Finding the biaxial strain in the (100) plane at which SnSiO4 (C2) reaches a target band gap

Calculations with PBE in CP2K 2026.2 determine at which biaxial strain in the (100) plane the band gap of SnSiO4 (C2) reaches 2.75 eV within 0.02 eV. Calculations are available only at -3, -1.5, 0, +1.5 and +3 %.

Starting at 0 %, the result is 2.84 eV. This is too high, and one run does not show which way to go, so a second run is made at -1.5 %. It gives 2.87 eV.

A straight line through the last two runs reaches the target at about +4.5 %. The nearest available setting, +3 %, gives 2.70 eV. A linear estimate from the last two runs puts the target at about +1.7 %. The nearest setting available is +1.5 %, which gives 2.78 eV. The search ends without a match: +1.5 % and +3 % are adjacent settings whose results bracket 2.75 eV, but both lie outside the tolerance. +1.5 % comes closest, at 2.78 eV, and a straight line between the two results meets the target near +2.1 %.